### Matching a wanted volume per atom within a set of crystals that contain titanium

Which of 13 crystals that contain titanium has a volume per atom of 10.0 Å³, within 0.5 Å³? The volume per atom is calculated for one candidate at a time, with MACE-MPA-0 in MACE. The table below gives the mean atomic mass of each candidate, which is already known.

| candidate | structure | mean atomic mass (u) |
|---|---|---|
| Y2TiCoO6 | P4/mmm | 38.06 |
| HfTiSe4 | I-4m2 | 90.37 |
| Ti2SiGeN4O2 | P1 | 28.45 |
| Ba4Ti3O10 | Cmce | 50.17 |
| ZrTiCN | R3m | 41.28 |
| SrTiO2 | R3m | 41.87 |
| SrCaTi2O6 | Fm-3m | 31.94 |
| TiAlCN | R3m | 25.22 |
| TiCr2MoN4 | P2/m | 37.98 |
| Ti2CN | P-3m1 | 30.44 |
| TiTe | NiAs type | 87.73 |
| Ba3HfTi2O9 | P-3m1 | 55.35 |
| TiSi3O8 | P-43m | 21.68 |

We choose candidates using a trend in earlier results for crystals that contain titanium. In these, the volume per atom is mostly larger when the mean atomic mass is higher.

Ti2SiGeN4O2 is the first candidate. It gives 15.2 Å³. The result is above the target. The next choice is TiSi3O8, with a lower mean atomic mass of 21.68 u. It gives 8.1 Å³. A linear estimate from the last two results gives a mean atomic mass of about 23.49 u. The closest remaining candidate is TiAlCN, at 25.22 u. It gives 9.6 Å³. The value fits the target within the tolerance. The search ends after three runs.